**Finding the strain along [001] under uniaxial stress at which MgZn4O5 (C2/m) reaches a target band gap**

Which strain along [001] under uniaxial stress gives MgZn4O5 (C2/m) a band gap of 2.066 eV, within 0.004 eV? Runs with r2SCAN in the unnamed plane-wave code are carried out until this is settled. Calculations can be carried out only at the following settings: 0, +0.75, +1.5 and +2.25 %.

The first run, at +1.5 %, gives 2.034 eV.

Too low so far. To find out which way the value moves, we try +0.75 % and obtain 2.064 eV. Since this is within the tolerance, the search is complete.